Density across crystals of two elements: a screening study

The question is which of 14 crystals of two elements has a density of 6.646 g/cm³, within 0.200 g/cm³. The density is calculated for one candidate at a time with PBE in VASP 6.6.1.

Each candidate's mean atomic mass, known beforehand, appears in the table below.

| candidate | structure | mean atomic mass (u) |
|---|---|---|
| Si3Sn | Pm-3n | 51 |
| RbZn2 | P4/nmm | 72 |
| K2Ta | cubic Laves | 86 |
| Bi3S5 | P-62m | 98 |
| NbSi | P4/mmm | 60 |
| Zn3Se | ReO3 type | 69 |
| Sn4F | Pm-3m | 99 |
| KBr | R3m | 60 |
| Ba3Rh | Cu3Au type | 129 |
| ZnOs2 | P6_3/mmc | 149 |
| La3F | Fm-3m | 109 |
| Al2H | I4/mcm | 18 |
| NbP | C2 | 62 |
| Sn5As3 | P-62m | 102 |

Guiding the choice is a trend seen in earlier results for crystals of two elements, where a higher mean atomic mass mostly goes with a higher density. Starting with Zn3Se, the calculation gives 2.863 g/cm³. Too low. Next comes Sn5As3, whose mean atomic mass is higher, at 102 u, and its result is 6.630 g/cm³. Here the search stops, since this crystal meets the target within the tolerance.